Looking for a target ionisation energy among films with (001) faces that contain oxygen

The question here is which of 14 films with (001) faces that contain oxygen has an ionisation energy of 6.5 eV, within 0.1 eV. We calculate the ionisation energy for one candidate at a time with PBEsol in Quantum ESPRESSO. We start from the mean nearest-neighbour distance of the candidates, which earlier calculations have already provided.

```
candidate	crystal structure	film	mean nearest-neighbour distance (Å)
NbGaO4(001)	C2/m	12.6 Å	1.8849
Al2Ga2GeO8(001)	C2/m	15.2 Å	1.8265
HfO2(001)	–	8 Å, Hf at the surface	1.9926
MgO(001)	rock salt	8.4 Å	2.0994
HfSO(001)	P2_13	11.3 Å	2.1644
NbAlO4(001)	C2/m	18.5 Å	1.8635
NaIO4(001)	I4_1/a	11.7 Å	1.9082
LaTaO4(001)	P2_1/c	11.5 Å	1.9889
NaVO3(001)	C2/c	8.3 Å	1.8195
GeSnO4(001)	P2_1/c	7.4 Å	1.8840
YVO4(001)	I4_1/a	11.1 Å	1.8088
BaWO4(001)	I4_1/a	6.3 Å	1.9308
MgZr2O5(001)	Cmcm	10.4 Å	1.9678
La2O3(001)	P-3m1	18.1 Å	2.4155
```

For films with (001) faces that contain oxygen, earlier results suggest that the mean nearest-neighbour distance and the ionisation energy tend to move in opposite directions: a larger mean nearest-neighbour distance mostly means a lower ionisation energy. That guides which candidate to try.

We start with NbAlO4(001), which gives 6.9 eV. Too high, so the next candidate should have a larger mean nearest-neighbour distance. We take BaWO4(001) (1.9308 Å) and get 6.8 eV. From the last two results, a straight line suggests a mean nearest-neighbour distance of about 2.1327 Å. Among the remaining crystals, HfSO(001) with 2.1644 Å is closest. It gives 5.1 eV. Drawing a straight line through the last two points, the target should be near a mean nearest-neighbour distance of 1.9720 Å. We take MgZr2O5(001) (1.9678 Å), the nearest one left, and get 5.4 eV. After four runs, the search ends without a hit. The results and the search rule point to a mean nearest-neighbour distance between 1.9308 Å and 1.9678 Å for the crystal we are after, and no candidate left on the list sits there. Closest result: BaWO4(001), with 6.8 eV.